**Searching point defects in crystals that contain magnesium for a wanted defect formation energy**

Out of 12 point defects in crystals that contain magnesium, we want the one with a defect formation energy of 2.95 eV, within 0.20 eV. Calculations use PET-OMat-S in UPET and treat one candidate at a time.

Earlier calculations give the outward shift of the neighbours of each candidate, as listed in the table below.

| candidate | crystal structure | defect | mean outward shift of neighbours (Å) |
|---|---|---|---|
| Mg3As2 | P4_2/nmc | As vacancy (site 2 of 3), cell of 39 atoms | -0.086 |
| Mg2Cd4Se3S3 | P-3m1 | Se vacancy (site 2 of 2), cell of 35 atoms | 0.106 |
| La3Mg3Ga2Tl | P3 | La-on-Mg antisite, cell of 27 atoms | 0.071 |
| Mg3ZnO4 | Cmmm | Mg vacancy (site 1 of 2), cell of 31 atoms | 0.150 |
| MgHgS2 | R3m | S vacancy (next to 3 Hg and 1 Mg), cell of 27 atoms | -0.295 |
| MgSiO3 | R3c | Si-on-Mg antisite, cell of 40 atoms | 0.046 |
| MgZn2O3 | P2/m | Zn vacancy (site 3 of 3), cell of 47 atoms | 0.136 |
| Mg2GaIr4Sb | R-3m | Ir vacancy (8-fold site), cell of 31 atoms | -0.122 |
| MgCu | P4mm | Cu vacancy (14-fold site), cell of 23 atoms | -0.035 |
| MgTaNbO6 | P4_2nm | Nb-on-Ta antisite, cell of 36 atoms | 0.018 |
| MgZn5Te3S3 | P3m1 | Zn-on-Te antisite (site 3 of 3), cell of 36 atoms | -0.097 |
| Mg3ZnSe4 | R-3m | Mg vacancy (site 1 of 2), cell of 31 atoms | 0.041 |

Earlier results for point defects in crystals that contain magnesium show that those with a larger outward shift of the neighbours mostly have a higher defect formation energy. We use this to decide which candidate to try next.

The first candidate is the Mg vacancy in Mg3ZnO4, and its defect formation energy comes out as 7.02 eV.

The value exceeds the target, so the Zn-on-Te antisite in MgZn5Te3S3, with a smaller outward shift of the neighbours of -0.097 Å, comes next and gives 2.88 eV.

So this is the crystal we were looking for.